The pressure at which NiRu3 (Pmmm) reaches a desired lattice parameter a

At which pressure does the lattice parameter a of NiRu3 (Pmmm) reach 2.645 Å, within 0.001 Å? Calculations with PET-OMat-S in UPET 0.3.1 answer this. Only the settings 0, 2.5, 5 and 7.5 GPa are available for calculation.

Starting at 0 GPa, we get 2.669 Å. The current value is too high. It is known that pressure usually shortens the lattice parameters, so the search shifts to 2.5 GPa and finds 2.661 Å. Drawing a straight line through the two latest points puts the target near 7.5 GPa. At 7.5 GPa, the nearest setting we can use, the value is 2.645 Å. The value falls inside the tolerance around the target, which ends the search after three runs.